## The pressure at which LaLuO3 (P3m1) reaches a chosen minimum optical phonon frequency

At which pressure does the minimum optical phonon frequency of LaLuO3 (P3m1) come to 113.54 cm⁻¹, within 1.00 cm⁻¹? This is determined here with PBE calculations carried out in VASP 6.6.1. It should be kept in mind that the runs are restricted to the settings 0, 4, 8 and 16 GPa.

As a starting point, a run at 0 GPa yields 93.94 cm⁻¹. The search began at one of the two extreme settings, and the value obtained there was too low. This leaves only the settings on a single side as options, and 4 GPa was run next. It gave 99.49 cm⁻¹. A linear estimate from the last two points puts the target at roughly 14.1 GPa. The next run is therefore made at 16 GPa, the nearest available setting, and gives 113.23 cm⁻¹. This result lies close enough to the target, so no further runs are needed.